# Search of crystals that contain tin for a given formation energy

Which of 12 crystals that contain tin has a formation energy of -1.639 eV/atom, within 0.100 eV/atom? The formation energy is calculated with SevenNet-0 in SevenNet, one candidate at a time. Already known for all candidates is the mean atomic mass:

| candidate | structure | mean atomic mass (u) |
|---|---|---|
| Sc2SnO5 | Cmcm | 36.1 |
| Sr2SnPbO6 | Pmm2 | 59.7 |
| GeSnO4 | P2 | 42.6 |
| ZnCdSnO4 | Imma | 51.5 |
| TiSnPbC | P3m1 | 96.4 |
| SrCa5GeSnO2 | Amm2 | 51.1 |
| Sn6Te5Se | C2/m | 119.1 |
| Ge5SnPb4 | I-4m2 | 131.1 |
| Si3SnO8 | P3 | 27.6 |
| CuAgSn2 | P-3m1 | 102.2 |
| PtSnBi2O6 | R-3 | 82.8 |
| Sn2CO6 | C222 | 38.4 |

Among crystals that contain tin, those with a higher mean atomic mass have mostly had a higher formation energy in earlier results, and the choice of candidates follows this.

CuAgSn2 comes first and gives -0.012 eV/atom. This is too high, so a crystal with a lower mean atomic mass comes next: SrCa5GeSnO2, with 51.1 u. It gives -1.605 eV/atom. The value falls inside the tolerance, so the search stops with this crystal.